**Pressure as a means of setting the volume per atom of Ba2TiPbO6 (P4/mmm)**

This section determines the pressure at which Ba2TiPbO6 (P4/mmm) attains a volume per atom of 13.960 Å³, within 0.090 Å³, using PBE calculations carried out in the unnamed code. Calculations are available at 0, 5, 10 and 15 GPa and at no other settings.

The search opens with a run at 5 GPa, which gives 14.141 Å³.

It is known that pressure lowers the volume per atom. Given a value that is too high, the search turns to 15 GPa, where the result is 13.348 Å³.

The target lies between the results at 5 GPa and 15 GPa, so the next run is at 10 GPa, between the two. It gives 13.712 Å³.

Between 5 GPa and 10 GPa, two adjacent settings, the target of 13.960 Å³ is passed, but both results miss it by more than the tolerance. Of these, 5 GPa comes nearest, at 14.141 Å³. Linear interpolation places the target at about 7.1 GPa.